**Finding the biaxial strain in the (001) plane that gives ZrGeO4 (I4_1/a) the right in-plane stress**

Calculations with PBEsol in the unnamed plane-wave code are used to track down the biaxial strain in the (001) plane at which the in-plane stress of ZrGeO4 (I4_1/a) comes to 3.0 GPa, allowing a margin of 0.7 GPa. Because runs can only be performed at -1.5, -0.75, +0.75 and +1.5 %, the question comes down to choosing among these settings.

The first run, at +1.5 %, gives 6.6 GPa. So far the result is too high. Physics offers a guide here: more stretching needs more tensile stress. Following that hint, the next run uses -0.75 % and yields -3.6 GPa. Fitting a straight line to the last two points puts the target near +0.71 %. At +0.75 %, the nearest setting available, the result is 3.4 GPa. That falls inside the tolerance, which brings the search to a close.